For HfO2 (Pca2_1) we search for the strain along [001] under uniaxial stress that gives a density of 10.66 g/cm³ within 0.01 g/cm³. Each run is a vdW-DF3-opt2 calculation in Quantum ESPRESSO. Only -4.5, -3, -1.5 and 0 % are available as settings for a run.

At 0 % the result is 10.48 g/cm³.

Our last value was too low, and since stretching a crystal usually lowers its density, we know where to look next. The run at −3 % gives 10.66 g/cm³.

This is within the tolerance, and the search is complete after two runs.